Task: find the shear strain between [010] and [001] that gave BaSrZr2O6 (Amm2) a mean nearest-neighbour distance of 2.219 Å, to within 0.001 Å. The calculations were done with SevenNet-l3i5+D3(BJ) in SevenNet. Only 0, +1.5, +3 and +4.5 % were open to calculation, so the answer had to be chosen from among these values.

The search started with a run at 0 %, which gave 2.230 Å.

With the first run at the end of the available range and its result too high, every remaining candidate lay on one side. We took +3 % next and obtained 2.219 Å. This fell within the tolerance, so the search was complete after two runs.